The aim is to find the pressure that brings the volume per atom of RuSi (CsCl type) to 12.50 Å³, within 0.03 Å³. We answer this with PBE in VASP. The available settings are limited to 0, 3, 6 and 12 GPa.

The search begins at 0 GPa, which gives 12.65 Å³. We know that pressure lowers the volume per atom. As the present value is too high, the search continues with 6 GPa and obtains 12.37 Å³. A linear estimate from the last two runs places the target near 3.2 GPa. We run the closest available setting, 3 GPa, and obtain 12.50 Å³. This satisfies the tolerance, and the search concludes.